Which strain along [001] under uniaxial stress brings the mean nearest-neighbour distance of Cs2LiYCl6 (Fm-3m) to 2.8597 Å, within 0.0020 Å? Calculations with PET-OMat-S in UPET can answer this. It should be said that the calculations are restricted to -2.4, -1.6, -0.8 and 0 %.

At 0 %, the calculation gives 2.8694 Å. At this point the result is too high. It is known that stretching a crystal usually moves its atoms apart, so the search moves to -1.6 %. This gives 2.8446 Å. Linearly, the target would be reached at about -0.63 %. The nearest setting available is -0.8 %, and it yields 2.8585 Å. That is close enough to the target of 2.8597 Å, and the search concludes after three runs.